### Adjusting biaxial strain in the (001) plane to reach a target minimum optical phonon frequency for MoB (Cmcm)

The aim here is to find the biaxial strain in the (001) plane for which MoB (Cmcm) has a minimum optical phonon frequency of 216.23 cm⁻¹, to within 3.00 cm⁻¹. Calculations were carried out with the unnamed code at the HSE06 level. Runs are available at -1.6, -0.8, 0, +0.8 and +1.6 % and at no other settings.

Starting at 0 %, we obtain 205.50 cm⁻¹. The result is under the target. A second calculation at −0.8 %, performed to find out which direction to follow, gives 216.61 cm⁻¹. As this falls within the tolerance, the search stops, having taken two runs in total.